This section determines the pressure at which the band gap of LiCl (rock salt) reaches 6.667 eV, within 0.010 eV. The answer is obtained from PBEsol calculations in GPAW. The available runs are restricted to the settings 0, 2, 4 and 6 GPa.

The initial run is made at 0 GPa and gives 6.332 eV. Because the initial run was made at the extreme setting and its value was too low, the search could continue in one direction only. At 4 GPa the value is 6.646 eV. Moving further in the same direction, to 6 GPa, gives 6.671 eV, since the previous step was insufficient. With this result the target of 6.667 eV is met within the tolerance, and the search ends.

A record of all runs, in the sequence performed, is given in the table below.

```
pressure (GPa)  band gap (eV)
0                       6.332
4                       6.646
6                       6.671
```